### Locating the shear strain between [001] and [110] at which Zn2CdTe3 (I-4m2) attains a given band gap

This section reports on a search for the shear strain between [001] and [110] at which Zn2CdTe3 (I-4m2) attains a band gap of 0.928 eV, with a tolerance of 0.006 eV. All runs use PBEsol in the unnamed plane-wave code. Only the settings 0, +1.5, +3 and +4.5 % are open to calculation in the present work.

The initial run was made at 0 % and produced 0.946 eV. The first run used the setting at one end of the range, and its value came out too high. That leaves only the settings on one side, so +3 % is tried next. It gives 0.883 eV. On a straight-line estimate through the last two results, the target lies at about +0.9 %. The next run was therefore made at +1.5 %, the nearest possible setting, and gave 0.925 eV. The search is therefore complete, having required three runs in total.